Screening crystals that contain nitrogen by density

The task is to find which of 15 crystals that contain nitrogen has a density of 14.402 g/cm³, give or take 0.300 g/cm³. Each candidate is calculated in turn with rVV10, using VASP 6.6.1. We already know the mean atomic mass of all candidates. The table lists it.

```
candidate,structure,mean atomic mass (u)
HfGeN2,R-3m,69.78
TaN,rock salt,97.48
ScB2N3,R32,18.10
AlB2PN2,Cm,17.93
ScBN2,C2/m,20.95
MnBN2,P-6m2,23.44
SiH22C16Br6N2F2,P-1,16.08
B2PN,P-6m2,16.65
PbH22C16Br6N2F2,P-1,19.73
H10C14SNO,P2_1/c,8.90
BN,zinc blende,12.41
H2C5S2BrN2,P2_1/c,19.51
BN,WC type,12.41
TcBrN,P-6m2,63.64
HfNbN2,P4/mmm,74.85
```

Earlier results for crystals that contain nitrogen show that those with a higher mean atomic mass mostly have a higher density as well. This trend guides the choice among the candidates.

We start with HfNbN2. Its density is 10.780 g/cm³.

The result is below the target. Turning to a crystal with a higher mean atomic mass, we pick TaN (97.48 u) and get 14.585 g/cm³.

The target of 14.402 g/cm³ has now been reached closely enough, and this crystal ends the search after two runs.